Which of the crystals of space group P3m1 that contain sulfur reaches a target minimum direct gap

This brief searches 12 crystals of space group P3m1 that contain sulfur for one whose minimum direct gap is 1.27 eV, to within 0.06 eV. Each candidate is calculated in turn with r2SCAN, using VASP. Before these calculations, all structures were relaxed with PBEsol. For every candidate, the mean atomic mass is known in advance and given below.

```
candidate  mean atomic mass (u)
MgCd2SeS2                 65.37
CdPb2SeS2                111.65
Zn2CdHgS4                 71.50
MgCdS2                    50.21
ZnPb2SeS2                103.81
Cd3Te2S                  104.08
MgZnCd2S4                 55.34
CdSnTeS                   97.69
HgPb2SeS2                126.35
Zn3SeS2                   56.54
CdPbTeS                  119.82
CdZnS2                    60.48
```

The choice here is guided by earlier results for crystals of space group P3m1 that contain sulfur: a higher mean atomic mass mostly comes with a smaller minimum direct gap.

1. The first candidate is MgCd2SeS2, and its minimum direct gap comes out as 2.01 eV.
2. This is too high, so a crystal with a higher mean atomic mass is tried next: CdSnTeS, whose mean atomic mass is 97.69 u. It gives 1.26 eV.

This crystal is the one that was looked for, and the search ends here.